The target is a strain normal to the plane of 0.24 % (within 0.05 %) for Si4Ge3Sn (Pm). Calculations with PBE in VASP 6.6.1 locate the required biaxial strain in the (100) plane. The accessible settings are limited to -1.5, -0.75, +0.75 and +1.5 %.

A first calculation at +0.75 % returns −0.21 %. The value so far is too low. Since a crystal that is stretched in a plane usually gets thinner across it, the next run uses −1.5 % and gives 0.53 %. From a straight line through the two latest results, the target lies near −0.62 %. We use −0.75 %, the closest setting, and obtain 0.27 %. Agreement with the target of 0.24 % is within the tolerance, which concludes the search after three runs.